The density of states near the Fermi level as a criterion for choosing among crystals of space group Pmmm

Among 11 crystals of space group Pmmm, one with a density of states near the Fermi level of 0.383 states/eV per atom, within 0.040 states/eV per atom, is wanted. Calculations with PW91 in SIESTA 5.4.2 treat one candidate at a time. The following table gives the mean nearest-neighbour distance of the candidates. The values come from earlier calculations.

\begin{tabular}{lr}
\hline
candidate & mean nearest-neighbour distance (Å) \\
\hline
Ni2CuIr & 2.569 \\
MnNiPdPt & 2.685 \\
FeCoNiPt & 2.587 \\
Zr2SiGe & 2.754 \\
Ta2SiGe & 2.631 \\
Sc4AlInRu2 & 2.841 \\
TiTaAlCo & 2.692 \\
V2SiGe & 2.516 \\
Co2NiIr & 2.495 \\
Sc4AlInIr2 & 2.859 \\
Re7W & 2.758 \\
\hline
\end{tabular}

Among crystals of space group Pmmm, a larger mean nearest-neighbour distance has in earlier results mostly gone together with a lower density of states near the Fermi level. The search draws on this tendency. A first calculation for MnNiPdPt gives a density of states near the Fermi level of 0.871 states/eV per atom. The next candidate, Sc4AlInRu2, has a larger mean nearest-neighbour distance of 2.841 Å, since the last result was too high. It gives 0.371 states/eV per atom. The tolerance is satisfied. The search ends with this crystal.